**Matching a chosen formation energy within crystals of space group Im-3m that contain silicon**

Of 8 crystals of space group Im-3m that contain silicon, one is sought whose formation energy is -0.7098 eV/atom, within 0.0500 eV/atom. Runs use PBEsol in VASP 6.6.1, one candidate after another. The table lists the volume per atom for each candidate, taken from earlier calculations.

| candidate | volume per atom (Å³) |
|---|---|
| Co4Si3Ge | 10.826 |
| Ca12Si3SnO4 | 20.663 |
| Ru3OsSi4 | 12.427 |
| Co4SiGe3 | 11.590 |
| Al3Ru4Si | 12.871 |
| RuOs3Si4 | 12.605 |
| Ca12SiSn3O4 | 21.438 |
| AlRu4Si3 | 12.415 |

Earlier results suggest a rule for crystals of space group Im-3m that contain silicon. Those with a larger volume per atom mostly show a lower formation energy, and the next candidate is picked accordingly.

Starting with RuOs3Si4, the result is -0.4940 eV/atom.

Too high. The next candidate should have a larger volume per atom, so Al3Ru4Si (12.871 Å³) is tried. It gives -0.6934 eV/atom.

This crystal is the one sought. The search is complete after two runs.